This search covers 11 crystals of space group Fm-3m. It looks for a formation energy of -3.45 eV/atom, within 0.10 eV/atom. Each run is an RPA@r2SCAN calculation in VASP for a single candidate. The geometries come from a prior relaxation with r2SCAN.

The mean atomic mass is available for all candidates. The table shows it.

| candidate | mean atomic mass (u) |
|---|---|
| V3Cr | 51.21 |
| Ca2SiGeO6 | 27.69 |
| Sr2TaAlO6 | 47.92 |
| K2TaNbO6 | 44.80 |
| Ba2HfTiO6 | 59.70 |
| HfVIr6 | 172.84 |
| Ba2SiGeO6 | 47.14 |
| Cu3Sn | 77.34 |
| Sr2SiGeO6 | 37.19 |
| V3Mo | 62.19 |
| InAu3 | 176.43 |

Earlier results for crystals of space group Fm-3m show a trend. Those with a higher mean atomic mass mostly have a higher formation energy. This guides the choice of candidates. The search starts with InAu3. The calculated formation energy is -0.10 eV/atom. Since the value is too high, Ba2HfTiO6 follows. Its mean atomic mass of 59.70 u is lower. The calculation gives -3.51 eV/atom. This crystal matches the target of -3.45 eV/atom. The search is complete after two runs.